This search fixes the pressure for which Cl (Cmce) reaches an energy of the first bright exciton of 5.619 eV, give or take 0.040 eV. Calculations: G0W0+BSE, VASP. Before these calculations, another method, HSE06+D3, relaxes the crystal structures. The only settings we can calculate are 0, 1.5, 3 and 6 GPa.

We start at 0 GPa and get 5.980 eV. At the extreme setting tried first, the value is too high, so only one direction is open. The next run takes 3 GPa and returns 5.410 eV.

We fit a straight line to the last two runs, which hits the target near 1.9 GPa. The run at 1.5 GPa, closest to that, gives 5.592 eV. This meets the target of 5.619 eV, so no further runs are needed.

Below, every run from this note appears in the order of execution.

| pressure (GPa) | first bright exciton (eV) |
|---|---|
| 0 | 5.980 |
| 3 | 5.410 |
| 1.5 | 5.592 |